# Finding one of the crystals that contain hafnium with the wanted elastic constant C33

Our aim was to identify, among 12 crystals that contain hafnium, a crystal with an elastic constant C33 of 246 GPa to within 20 GPa. Each candidate's elastic constant C33 was calculated in turn with PET-OMat-S in UPET 0.3.1. Earlier calculations have already given the mean nearest-neighbour distance for every candidate, and these values are collected in the following table.

```
candidate   structure  mean nearest-neighbour distance (Å)
HfMoN2            P-6                                2.101
Hf2CoNiSi2        R3m                                2.488
MgHfAs2         I-42d                                2.612
HfZnPd6        P4/mmm                                2.772
Hf2TiVN4         P4mm                                2.087
Hf7CN6           R-3m                                2.267
BaHfAl4Au4       P4mm                                2.681
Hf2Ti2VN5        I4mm                                2.119
Hf3C2N         I4/mmm                                2.294
HfSiGe2          P3m1                                2.480
HfMoSiC           R3m                                2.300
Hf2AlCu        P4/mmm                                2.844
```

Among crystals that contain hafnium, a larger mean nearest-neighbour distance has generally gone together with a lower elastic constant C33 in earlier results, so the search was steered accordingly. The search opened with HfMoN2, which gave 543 GPa. With the value above the target, we moved to Hf2CoNiSi2, whose mean nearest-neighbour distance of 2.488 Å is larger, and found 242 GPa. With this result the sought crystal had been found, and no further candidates were examined.